The question here is at which share of As replaced by P the band gap of Al4SbAs3 (Pmm2) reaches 0.39 eV, within 0.02 eV. Calculations with PBEsol in PySCF 2.15.1 answer it. For the crystal structures, a relaxation with another method, PBE, was done first. One thing to be aware of is that the setting cannot be varied freely. Runs are possible at 0, 33.3, 66.7 and 100 % and at no other values.

The first run, at 0 %, gives 0.75 eV. Starting at an extreme setting has a useful consequence here: the value was too high, so every remaining candidate lies on the same side. The next run used 66.7 % and returned 0.45 eV.

Still not there, although the change went the right way. The next setting is 100 %, further on, and it gives 0.38 eV. That is close enough to 0.39 eV, so no further runs were needed.